I looked for the biaxial strain in the (100) plane at which LaCeCd3Pb3 (P-4m2) has an in-plane stress of 1.08 GPa, allowing 0.10 GPa either way, and used SevenNet-0 in SevenNet for every run. The settings are limited to -2.4, -1.2, +1.2 and +2.4 %, so any run has to use one of them.

At −2.4 %, the first run gave −1.37 GPa. The value so far is too low. Since more stretching needs more tensile stress, I moved to +1.2 %, which gave 0.58 GPa. The last two runs put the target at about +2.1 % on a straight line. At +2.4 %, the nearest available setting, I got 1.08 GPa. Since this lies within the tolerance, no further runs were needed. The search took three runs in total.